The question is at which biaxial strain in the (001) plane the strain normal to the plane of Cs2TeCl6 (Fm-3m) reaches −0.931 %, within 0.200 %. This can be answered with calculations using r2SCAN in the unnamed plane-wave code. Only the following settings can be run: -2, -1, +1 and +2 %.

I started at −2 %, which gives 1.734 %. Here it helps to recall that a crystal that is stretched in a plane usually gets thinner across it. The value is currently too high, so the next run uses +1 % and gives −0.905 %. This result is close enough to −0.931 %, and the search ends after two runs.